At which biaxial strain in the (0001) plane does the mean nearest-neighbour distance of GaInP2 (P3m1) reach 2.4545 Å, within 0.0020 Å? We answered this with calculations using PET-OMat-S+D3(BJ) in UPET. The available runs are restricted to 0, +1.5, +3 and +4.5 %, and intermediate settings were not computed.

A first calculation at +1.5 % yields 2.4374 Å. Given that stretching a crystal usually moves its atoms apart, a value that is too low points toward +4.5 %, and the run there gave 2.4613 Å. From a straight line through the two latest points, the target should lie at about +3.6 %. The closest setting, +3 %, gives 2.4502 Å. No setting meets the tolerance. The target of 2.4545 Å lies between the results at the neighbouring settings +3 % and +4.5 %, but neither is close enough. The nearest is +3 %, with 2.4502 Å, and a straight line between the two results reaches the target at about +3.6 %.